# Searching sheets that contain selenium for a given maximum atomic spin moment

Problem: which of the 9 sheets that contain selenium has a maximum atomic spin moment of 3.120 μB, to within 0.100 μB? The maximum atomic spin moment is calculated with LDA in SIESTA, one candidate at a time. From earlier calculations, the mean nearest-neighbour distances of the candidates are as follows.

\begin{tabular}{lrr}
\hline
candidate & form & mean nearest-neighbour distance (Å) \\
\hline
Cr2TeSe2 & turned 180°, Te over Cr & 2.54 \\
IrMoSe4 & single layer & 2.53 \\
HfVSe4 & single layer & 2.54 \\
NbCrSe4 & single layer & 2.50 \\
FeBi2Se4 & single layer & 2.74 \\
V2TeSeS2 & single layer & 2.40 \\
NiSe & single layer & 2.35 \\
YMoSe3 & single layer & 2.53 \\
CrCoTeSe & single layer & 2.38 \\
\hline
\end{tabular}

For sheets that contain selenium, earlier results show the maximum atomic spin moment is mostly larger where the mean nearest-neighbour distance is larger. That points the way.

Candidate 1 is IrMoSe4, with a maximum atomic spin moment of 0.678 μB. Since the value falls short of the target, we choose a larger mean nearest-neighbour distance: FeBi2Se4 (2.74 Å), which gives 3.351 μB. Above target, so the next candidate has a smaller mean nearest-neighbour distance. This is Cr2TeSe2, at 2.54 Å, giving 3.136 μB. That matches the target within the tolerance, and the search is complete after three runs.